# Selecting from films that contain aluminium by electron affinity

This search identifies, among 11 films that contain aluminium, a crystal whose electron affinity equals 3.65 eV within 0.04 eV, calculating one candidate at a time (WC, SIESTA). All crystal structures had been relaxed with PBE prior to these calculations. Earlier calculations give the band gap of each candidate:

```json
[
  {"candidate": "GaAlP2(11-20)", "crystal structure": "R3m", "film": "11.7 Å", "band gap (eV)": 1.12},
  {"candidate": "AlBSbAs(11-20)", "crystal structure": "R3m", "film": "7.8 Å", "band gap (eV)": 0.32},
  {"candidate": "AlGa2P3(11-20)", "crystal structure": "P3m1", "film": "7.8 Å", "band gap (eV)": 1.26},
  {"candidate": "AlGa2N3(11-20)", "crystal structure": "P3m1", "film": "4.8 Å", "band gap (eV)": 1.29},
  {"candidate": "AlInBAs3(11-20)", "crystal structure": "P3m1", "film": "5.9 Å", "band gap (eV)": 0.28},
  {"candidate": "AlGaInP3(010)", "crystal structure": "Cm", "film": "4.0 Å", "band gap (eV)": 2.03},
  {"candidate": "AlCuH4(100)", "crystal structure": "Cmmm", "film": "5.9 Å", "band gap (eV)": 0.64},
  {"candidate": "Al2Ga3P5(11-20)", "crystal structure": "R3m", "film": "3.9 Å", "band gap (eV)": 2.02},
  {"candidate": "ZnAlInO4(11-20)", "crystal structure": "R3m", "film": "4.9 Å", "band gap (eV)": 1.25},
  {"candidate": "Al2O3(100)", "crystal structure": "C2/m", "film": "5.8 Å", "band gap (eV)": 4.13},
  {"candidate": "AlInCu2O4(010)", "crystal structure": "C2/m", "film": "4.6 Å", "band gap (eV)": 0.43}
]
```

Among films that contain aluminium, a larger band gap has mostly gone with a smaller electron affinity in earlier results, and this guides the search.

First, AlInCu2O4(010) is calculated: 4.49 eV. Since the value lies above the target, we turn to AlGaInP3(010), whose band gap is larger at 2.03 eV. It gives 3.53 eV. Joining the last two results by a straight line gives a band gap of about 1.83 eV for the target. Al2Ga3P5(11-20), with 2.02 eV, is nearest and gives 3.62 eV. This crystal meets the target of 3.65 eV, ending the search after three runs.